Effective electron mass across crystals of four elements

The question is which of 12 crystals of four elements has an effective electron mass of 1.046 mₑ, within 0.010 mₑ. I calculated the effective electron mass for one candidate at a time, with PBE+D3 in SIESTA 5.4.2. Earlier calculations give the band gap of each candidate. Here they are:

| candidate | band gap (eV) |
|---|---|
| Na2ZnSiO4 (C222_1) | 3.29 |
| Ga3In5Se5S3 (Pm) | 0.46 |
| AlInP6O18 (P1) | 4.56 |
| Ba4SrCdO6 (Pmmm) | 1.77 |
| MgZnPF (P-6m2) | 0.32 |
| Mg2SiGeN4 (Pc) | 3.30 |
| Li2CdGeO4 (C222_1) | 2.40 |
| MgZnAl4O8 (F-43m) | 4.43 |
| Zn6TeSeS4 (R3) | 1.57 |
| MgZnCdO3 (Cm) | 0.88 |
| Li2CdSiO4 (C222_1) | 2.90 |
| Si3GeAs4O2 (P1) | 0.69 |

Earlier results tell us something about crystals of four elements. When the band gap is larger, the effective electron mass is mostly larger too. I relied on that. The search began with MgZnAl4O8. That gives 0.351 mₑ. The result is below the target. I moved to a crystal with a larger band gap, AlInP6O18 with 4.56 eV. It comes out at 1.047 mₑ. This is the one. The search among the crystals stops here.